# Minimum optical phonon frequency of HfS2 (single layer) as a function of biaxial strain in its plane

At what biaxial strain in its plane is the minimum optical phonon frequency of HfS2 (single layer) equal to 135 cm⁻¹, within 1 cm⁻¹? SevenNet-0 calculations in SevenNet 0.13.0 give the answer. The search is limited to 0, +0.75, +1.5 and +2.25 %, as runs at other settings are not possible.

First run: +0.75 %, result 145 cm⁻¹. The result is too high, and a single run cannot tell which way to move. At 0 % it is 149 cm⁻¹. A linear estimate from the last two runs puts the target near +2.62 %. The closest setting, +2.25 %, gives 135 cm⁻¹. This is within the tolerance of the target, so the search ends.

For reference, the runs above are listed here in the order they were done.

| strain (%) | min. optical phonon at Γ (cm⁻¹) |
|---|---|
| 0.75 | 145 |
| 0 | 149 |
| 2.25 | 135 |